Aim: find among 10 crystals of space group R3m that contain phosphorus one whose elastic constant C44 is 42 GPa, within 1 GPa. Candidates are run one by one with PET-MAD-S 1.6 in UPET 0.3.1.

The table below gives the formation energy of every candidate, taken from earlier calculations.

```
candidate   formation energy (eV/atom)
In4BSb2P3                       0.0847
Al5P3N2                        -0.7386
Ga4InAsP4                      -0.4526
Al5As2P2N                      -0.6144
AlInBiP                        -0.1266
Ga7AsP6                        -0.5055
Ga2In2Sb3P                     -0.1792
MgPbAsP                        -0.1726
GaIn4Sb2P3                     -0.2339
Al5As2P3                       -0.6819
```

The choice is steered by earlier results for crystals of space group R3m that contain phosphorus, in which formation energy and elastic constant C44 mostly move in opposite directions, a higher formation energy going with a lower elastic constant C44. First up is AlInBiP, which gives 23 GPa. Since that is too low, Ga7AsP6 is run next for its lower formation energy (-0.5055 eV/atom). It gives 43 GPa. This is the crystal we were looking for, so the search stops here.